To find the biaxial strain in the (001) plane that gives NiGe2 (Cmce) a density of 7.687 g/cm³ within 0.020 g/cm³, I ran a series of vdW-DF-cx calculations with SIESTA. I could run the calculations only at the following settings: -2, -1, 0, +1 and +2 %.

A first run at +2 % resulted in 7.296 g/cm³. The last result was too low, and because stretching a crystal usually lowers its density, the following run used +1 %. It returned 7.388 g/cm³. According to a linear estimate, the target lies at about -2.3 %. The run at -2 %, as close to this as the settings allow, gave 7.691 g/cm³. With this value inside the tolerance, I ended the search, having made three runs.